### Which of the crystals of space group Cm has the wanted minimum direct gap

We look for a crystal among 8 crystals of space group Cm whose minimum direct gap is 0.73 eV, to within 0.06 eV. Candidates are calculated one by one with HSE03 in VASP. All crystal structures were first relaxed with PBE+D3(BJ), and the calculations were then done on those structures. Each candidate's mean atomic mass is known in advance and appears in the table below.

\begin{tabular}{lr}
\hline
candidate & mean atomic mass (u) \\
\hline
WMoSe2S2 & 83.64 \\
AlCuI3Br & 91.86 \\
Bi3SbTe6 & 151.43 \\
MgSn5O6 & 59.49 \\
BiSb3Te3Se3 & 119.40 \\
GaInSe2 & 85.62 \\
InSb3Te3Se3 & 109.98 \\
W3MoSe2S6 & 83.15 \\
\hline
\end{tabular}

For crystals of space group Cm, earlier results suggest that a higher mean atomic mass usually comes with a smaller minimum direct gap, and the search follows this. The search begins with BiSb3Te3Se3, and the result is 0.26 eV. Too low. Moving to a lower mean atomic mass, the search takes AlCuI3Br, at 91.86 u, which returns 1.76 eV. The last two results, joined by a straight line, suggest a mean atomic mass of about 110.77 u. Among those left, InSb3Te3Se3 (109.98 u) is closest. The result is 0.75 eV. So this is the crystal that was looked for, and no further candidates need to be checked.